Screening crystals of space group P4/mmm for a given maximum zone-centre phonon frequency without LO shift

Which of 13 crystals of space group P4/mmm has a maximum zone-centre phonon frequency without LO shift of 567.08 cm⁻¹, within 20.00 cm⁻¹? We compute the maximum zone-centre phonon frequency without LO shift one candidate at a time with PET-OMAD-S in UPET. From earlier calculations, the candidates have the following volumes per atom:

| candidate | volume per atom (Å³) |
|---|---|
| SrMgSe2 | 25.7 |
| Al2NiRh | 12.5 |
| LuYTl6 | 25.4 |
| YScIn2N4 | 12.7 |
| ZnHgS2 | 18.2 |
| Sr2LiCBr | 23.9 |
| LiZnH2 | 9.0 |
| Zr4AgAu | 20.5 |
| La6MgIn | 31.2 |
| K2ScTlCl6 | 31.7 |
| Ti4CN3 | 9.4 |
| NbW3 | 16.1 |
| HfAlC2 | 11.3 |

Earlier results show that, for crystals of space group P4/mmm, the maximum zone-centre phonon frequency without LO shift is mostly lower when the volume per atom is larger. This guides which candidate comes next.

We start with LiZnH2, which gives 1276.78 cm⁻¹. Since the value is too high, we pick SrMgSe2 with its larger volume per atom (25.7 Å³) and obtain 208.27 cm⁻¹. A linear estimate from the last two results points to a volume per atom near 20.1 Å³, so we take Zr4AgAu (20.5 Å³), the nearest remaining, and get 203.48 cm⁻¹. The result for Zr4AgAu went against the expected trend, so factors besides the volume per atom matter. The search goes on. Since the value is too low, we pick HfAlC2 with its smaller volume per atom (11.3 Å³) and obtain 687.44 cm⁻¹. The last two results, joined by a straight line, suggest a volume per atom of roughly 13.6 Å³. The remaining candidate nearest to it, YScIn2N4 at 12.7 Å³, yields 571.78 cm⁻¹. The result is within tolerance, so this is the crystal sought, and the search ends after five runs.